The aim was to find the pressure for which the lattice parameter a of Hf3SnO8 (P-43m) equals 5.0611 Å to within 0.0040 Å. To this end, SevenNet-l3i5 calculations were run with SevenNet. Calculations can be performed only at the following settings: 0, 2.5, 5 and 10 GPa.

At 0 GPa, a value of 5.1367 Å was obtained in the first run.

So far the result is too high. It is known that pressure usually shortens the lattice parameters. Accordingly, 2.5 GPa is chosen as the next setting, and 5.1174 Å is obtained.

A linear estimate from the two most recent runs gives about 9.8 GPa. Since 10 GPa is the nearest available setting, it was used. The result was 5.0634 Å.

This lies within the tolerance, and the search is ended.